### Matching a wanted density within crystals of two elements

One candidate at a time, MS-B86bl calculations in VASP 6.6.1 give the density of 16 crystals of two elements, until one reaches 17.810 g/cm³ within 0.300 g/cm³. The candidates and their known mean atomic masses are as follows.

```
candidate,structure,mean atomic mass (u)
TiNb,P-6m2,70
VCo,CsCl type,55
CdTe,R3m,120
Zr3Ag,I4/mmm,95
SiSn,P3m1,73
GeN2,Pa-3,34
HgS,zinc blende,116
Al2Ir,P-62m,82
Al2Pd,P-62m,53
TiB,Cmcm,29
Ti4W5,P-3m1,123
Au8Sn,I4/mmm,188
InAs,rock salt,95
CoSi,CsCl type,44
MoC,rock salt,54
TiSi,Pnma,38
```

Within crystals of two elements, earlier results link a higher mean atomic mass to a higher density in most cases. This points the search to the next candidate.

The first candidate is SiSn, with a density of 4.422 g/cm³. The last value is too low. A higher mean atomic mass points to Au8Sn, at 188 u, which gives 17.720 g/cm³. That settles the search: this crystal is the one wanted.